# Progress on finding the biaxial strain in the (10-10) plane that gives MgZnSeS (R3m) the wanted volume per atom

We have been determining, by calculation with PBEsol in VASP, which biaxial strain in the (10-10) plane gives MgZnSeS (R3m) a volume per atom of 22.298 Å³ to within 0.050 Å³. The calculations could only be carried out at -2, -1, 0, +1 and +2 %, so the answer has to be read from these settings.

Our starting point was 0 %, where the calculation gave 22.523 Å³. The value obtained so far was too high, and since stretching a crystal usually gives it more volume, the search moved to -1 %, which gave 22.285 Å³. Since this is within the tolerance, the search was complete. By interpolation between the runs, exactly 22.298 Å³ corresponds to a setting of about -0.95 %.